At what strain along [1-100] under uniaxial stress does the volume per atom of Al2PN (R3m) reach 15.060 Å³, to within 0.006 Å³? We answer this with calculations using r2SCAN in VASP. It should be borne in mind that the computations are limited to -0.5, 0, +0.5 and +1 %.

At +0.5 % the calculation gives 15.015 Å³.

It is known that stretching a crystal usually gives it more volume. With the present result too low, that points us towards +1 %, and the calculation there gives 15.058 Å³. We are within the tolerance, so the search is complete.